## The strain along [110] under uniaxial stress at which ZrHfSiGeO8 (I-4m2) reaches a given mean nearest-neighbour distance

To find the strain along [110] under uniaxial stress at which ZrHfSiGeO8 (I-4m2) has a mean nearest-neighbour distance of 1.779 Å (within 0.001 Å), calculations were run with PET-OMat-S using UPET 0.3.1. Calculations exist at -3, -1.5, 0, +1.5 and +3 %. Settings in between were not run.

Starting at -3 %, the calculation gives 1.770 Å. The current value is too low, and stretching a crystal usually moves its atoms apart. The search therefore moves to -1.5 %, which gives 1.772 Å. Following a straight line through the two most recent runs, the target would be met at roughly +3.7 %. At +3 %, the nearest setting, the result is 1.779 Å. This is within the tolerance, and the search ends after three runs.